Which of the 12 crystals of three elements has an effective hole mass of 3.423 mₑ, within 0.100 mₑ, is found by calculating candidates in turn with PW91 in FLEUR. Before these calculations, the structures were relaxed with PBE. Earlier calculations give the band gap for each candidate, as listed below.

```
candidate  structure  band gap (eV)
Al5As2P3       I-4m2           1.48
Sc5In2N7        R-3m           0.79
CeAg2As2       P-3m1           0.41
YGaO3           R-3c           3.72
MgZn3Se4       P-43m           1.39
GaBP2          P-4m2           0.38
CaPbS2        P4/mmm           0.77
Ag2SiF6        Fm-3m           2.39
ScInN2         P-4m2           1.20
BaSrO2        P4/mmm           2.33
LuNbO4          Cmmm           2.30
Zn3HgS4         P3m1           0.77
```

For crystals of three elements, earlier results indicate that the effective hole mass is mostly larger where the band gap is larger. The choice of candidates follows this trend.

The search begins with Zn3HgS4, which gives 0.406 mₑ.

Too low. Next is a crystal with a larger band gap, namely Ag2SiF6 (2.39 eV), which gives 4.448 mₑ.

From the last two results, a straight line places the target near a band gap of 1.98 eV. Nearest among those left: LuNbO4 (2.30 eV). Result: 3.442 mₑ.

The result is within the tolerance, so this is the crystal that was looked for.